We want to find the biaxial strain in the (0001) plane that brings the mean nearest-neighbour distance of BN (P-6m2) to 1.4384 Å, give or take 0.0020 Å, using rev-vdW-DF2 in VASP. Runs can be done at -2.4, -1.6, -0.8 and 0 %, but not at any setting in between or beyond.

A first calculation at 0 % yields 1.4495 Å. The value we have is too high, and we know that stretching a crystal usually moves its atoms apart. That points us to -1.6 %. This run gives 1.4263 Å. Drawing a straight line through the last two points puts the target near -0.77 %, so we run at -0.8 %, the closest setting available, and get 1.4379 Å. This lies within the tolerance, and we stop here after three runs.

The runs discussed so far are summarised below in the order they were done.

```
strain (%)  mean nearest-neighbour distance (Å)
0                                        1.4495
-1.6                                     1.4263
-0.8                                     1.4379
```